**Crystals of space group P4/mmm: finding a match for a target mean nearest-neighbour distance**

Goal: find, among 10 crystals of space group P4/mmm, a crystal with a mean nearest-neighbour distance of 2.719 Å, within 0.040 Å. We run revPBE in GPAW 26.7.0 on one candidate at a time.

What we do know up front is the mean atomic mass of every candidate:

| candidate | mean atomic mass (u) |
|---|---|
| SrHfAl2O6 | 42 |
| BaHfAl2O6 | 47 |
| AgIr | 150 |
| LiAgO | 44 |
| TiTaMo2 | 105 |
| MgSnTe2 | 100 |
| CaHfAl2O6 | 37 |
| NaAgO | 49 |
| Sc2PBr3 | 60 |
| Pb2SeS | 131 |

Here's a helpful pattern: among crystals of space group P4/mmm, the mean atomic mass and the mean nearest-neighbour distance tend to rise together. A higher mean atomic mass mostly means a larger mean nearest-neighbour distance.

Starting with TiTaMo2, the result is 2.783 Å.

Too high. Next is MgSnTe2, whose mean atomic mass is lower at 100 u, and it gives 3.123 Å.

So MgSnTe2 took us further from the target, even though mean atomic mass said otherwise. Mean atomic mass is only a rough guide, and the search continues. Since the result is above the target, we pick Sc2PBr3 with its lower mean atomic mass of 60 u. That gives 2.693 Å.

This crystal fits, and the search ends after three runs.